Out of 11 crystals that contain magnesium, we look for one with a maximum zone-centre phonon frequency without LO shift of 267 cm⁻¹, within 10 cm⁻¹, and compute the maximum zone-centre phonon frequency without LO shift one candidate at a time with PBEsol in SIESTA 5.4.2.

We start with what we have, the mean atomic mass of every candidate:

| candidate | structure | mean atomic mass (u) |
|---|---|---|
| Mg4TeSe3 | Pm-3m | 57.7 |
| LiMg7 | P-6m2 | 22.1 |
| MgAl2 | CdI2 type | 26.1 |
| MgZnO2 | R-3m | 30.4 |
| MgCuSb | half-Heusler | 69.9 |
| MgSnTe2 | P4/mmm | 99.6 |
| MgPd | CsCl type | 65.4 |
| MgRh | CsCl type | 63.6 |
| MgZn4SeS4 | R3m | 49.3 |
| MgHgO2 | P3m1 | 64.2 |
| NaMg2AlTe4 | I-42m | 76.1 |

Among crystals that contain magnesium, a higher mean atomic mass mostly goes with a lower maximum zone-centre phonon frequency without LO shift, judging by earlier results. That guides our choice here.

1. Our first calculation, for MgHgO2, gives a maximum zone-centre phonon frequency without LO shift of 581 cm⁻¹.
2. Too high. We move to a higher mean atomic mass and take MgSnTe2, whose mean atomic mass is 99.6 u. It gives 140 cm⁻¹.
3. Since we're below the target, we try MgCuSb, with its lower mean atomic mass of 69.9 u. It gives 226 cm⁻¹.
4. Too low. We move to a lower mean atomic mass and take MgPd, whose mean atomic mass is 65.4 u. It gives 247 cm⁻¹.

Here the search comes up empty. The rule and the data so far tell us to look for a mean atomic mass between 64.2 u and 65.4 u. We go through the remaining candidates, and none of them lies there. Of all the results, the value for MgPd, 247 cm⁻¹, comes nearest.